This part records a search among 10 crystals that contain tungsten for a formation energy of -0.458 eV/atom, within 0.020 eV/atom. Each candidate was calculated on its own with PBE+D3(BJ) in VASP.

For reference, this table shows the volume per atom of each candidate from earlier calculations.

```
candidate          volume per atom (Å³)
VWTeS3 (Pmn2_1)                  18.695
Cu2WS4 (P-42m)                   20.938
W2Mo2Te5SeS2 (Pm)                22.061
W4Se3S5 (Pm)                     18.381
WMo3Te2Se4S2 (Pm)                20.449
W2Se (P4/nmm)                    17.222
TiWMo2Se8 (P-6m2)                20.034
VW3S8 (Pmm2)                     17.103
W3MoTe3Se4S (Pm)                 21.168
W2SeS3 (P3m1)                    17.987
```

Among crystals that contain tungsten, the earlier calculations mostly pair a larger volume per atom with a higher formation energy. I applied this rule only to crystals that contain tungsten when choosing the next candidate.

1. For the first candidate, TiWMo2Se8, I obtained -0.715 eV/atom.
2. That is too low, so I moved to a crystal with a larger volume per atom: W3MoTe3Se4S, at 21.168 Å³. It gave -0.434 eV/atom.
3. The last two results place the target at a volume per atom of about 21.071 Å³ on a straight line. Nearest among the remaining crystals is Cu2WS4 (20.938 Å³), which gave -0.450 eV/atom.

With this result within the tolerance, the search is over after three runs, and this is the crystal I was after.